Using PBE in Quantum ESPRESSO, I searched for the thickness of a film with (110) faces at which the calculated mean nearest-neighbour distance of InSb (zinc blende) equals 2.8592 Å to within 0.0007 Å. Calculations can be carried out only at the following settings: 4.7, 9.4, 14.1 and 18.8 Å.

My first run used 18.8 Å and gave a value of 2.8604 Å. Starting from an extreme setting gave a value that was too high. With every remaining setting on one side, 9.4 Å was tried next, and the result was 2.8560 Å. Since the results at 9.4 Å and 18.8 Å bracket the target, I chose 14.1 Å, which lies between them. It gave 2.8587 Å. With this value inside the tolerance, I stopped the search after three runs in total.